To find a crystal with a band gap of 0.5 eV within 0.1 eV among 9 crystals with the zinc-blende structure, candidates are calculated one after another with revPBE in Elk 10.4.9. Geometries come from a separate, earlier relaxation with PBE. Each candidate comes with a known mean atomic mass, listed here.

| candidate | mean atomic mass (u) |
|---|---|
| SiC | 20.05 |
| GaN | 41.87 |
| ZrC | 51.62 |
| InN | 64.41 |
| GaP | 50.35 |
| InP | 72.90 |
| InSb | 118.29 |
| SiGe | 50.36 |
| InAs | 94.87 |

For crystals with the zinc-blende structure, earlier results link a higher mean atomic mass with a smaller band gap in most cases, which indicates where to look next. First, GaP is calculated, giving a band gap of 1.7 eV. With the result above the target, the search moves to a higher mean atomic mass and takes InAs (94.87 u), which gives 0.0 eV. Following a straight line through the two latest results, the target lies at a mean atomic mass near 81.78 u, so InP (72.90 u), the nearest remaining candidate, is tried and gives 0.6 eV. This is the crystal that matches 0.5 eV, found after three runs.